Determination of the share of Cs replaced by Tl at which CsPbBr3 (Pnma) reaches a specified lattice parameter b

At which share of Cs replaced by Tl does the lattice parameter b of CsPbBr3 (Pnma) come to 4.66 Å, to within 0.01 Å? Calculations with PBE in VASP 6.6.1 are used to answer this. Calculations are available only at the following settings: 0, 25, 50 and 75 %.

Starting at 75 %, the value obtained is 4.56 Å. At the extreme setting used first, the value was too low. This leaves only the settings on one side to be tried. The run at 25 % gives 4.62 Å.

Although the last step brought the value closer to the target, it was insufficient, and a run at 0 %, further along, follows. It yields 4.66 Å. The deviation from the target is within the tolerance, and the search stops here.

The runs described above are listed below in the order in which they were carried out.

| share replaced (%) | b (Å) |
|---|---|
| 75 | 4.56 |
| 25 | 4.62 |
| 0 | 4.66 |